### Search among crystals that contain cadmium for a given maximum zone-centre phonon frequency without LO shift

I am looking for a crystal among 11 crystals that contain cadmium whose maximum zone-centre phonon frequency without LO shift is 344.1 cm⁻¹, give or take 20.0 cm⁻¹. Each candidate is calculated separately with SevenNet-0 in SevenNet 0.13.0.

The candidates and their bulk moduli, taken from earlier calculations, are listed below.

\begin{tabular}{lr}
\hline
candidate & bulk modulus (GPa) \\
\hline
MgZn6CdS8 (P-42m) & 66.20 \\
Sc2Al3InCd3O12 (Cm) & 150.83 \\
Sc2Zn2CdO6 (R3m) & 135.31 \\
ScCd (CsCl type) & 63.61 \\
Cd7HgS8 (Cm) & 51.31 \\
MgZn2CdTe4 (Cm) & 38.35 \\
Mg5Cd2O7 (C2/m) & 143.02 \\
ZnBe2Cd2Te5 (R3m) & 43.83 \\
MgZnCd3Te5 (R3m) & 35.94 \\
Zn11Cd (Pmm2) & 66.04 \\
Cd5HgSe2S4 (P3m1) & 47.72 \\
\hline
\end{tabular}

Among crystals that contain cadmium, a higher bulk modulus has mostly gone with a higher maximum zone-centre phonon frequency without LO shift in earlier results, so I chose the next candidate on that basis.

1. I began with MgZnCd3Te5. Its maximum zone-centre phonon frequency without LO shift comes out as 251.6 cm⁻¹.
2. Below the target, so next comes ScCd, whose bulk modulus is higher at 63.61 GPa. It gives 132.5 cm⁻¹.
3. The rule of thumb fails for ScCd, whose result is further from the target. I note that bulk modulus is not decisive and go on. Since the result is below the target, I picked a crystal with a higher bulk modulus: Sc2Zn2CdO6, at 135.31 GPa. It gives 608.9 cm⁻¹.
4. That is too high, so the next candidate should have a lower bulk modulus. I chose MgZn6CdS8, whose bulk modulus is 66.20 GPa. It gives 334.9 cm⁻¹.

This is the crystal I was looking for, so the search ends here.